The question for V2WMoS8 (Pmm2) is at which biaxial strain in the (010) plane its in-plane stress reaches 7.2 GPa, within 0.8 GPa. We are answering it with PBE+D3(BJ) calculations in VASP. We can carry out the calculations at -3, -1.5, +1.5 and +3 %, and at no other settings.

First up is the run at -3 %, which gives -8.7 GPa. Our current value is too low, and more stretching needs more tensile stress. That tells us which side to search, so the next setting was -1.5 %, giving -4.0 GPa. A straight line through the last two runs reaches the target at about +2.1 %. The nearest setting we can use is +1.5 %, which gives 3.5 GPa. The linear estimate from the two most recent runs is about +3.0 %, so we went to the nearest available setting, +3 %. That gives 6.7 GPa. This meets the target of 7.2 GPa within the tolerance, and the search is finished.